Here, LDA calculations in SIESTA locate the biaxial strain in the (001) plane that gives MgZn3O4 (Cc) a volume per atom of 11.15 Å³ to within 0.01 Å³. Runs are possible at -3, -2, -1 and 0 % only.

A first run at 0 % returns 11.42 Å³. So far the result is too high, and stretching a crystal usually gives it more volume. The next run therefore uses −2 % and yields 11.24 Å³.

A linear estimate from the last two runs puts the target near −3.0 %. The run at −3 %, the closest setting available, gives 11.15 Å³. The value falls within the tolerance of the target, which ends the search.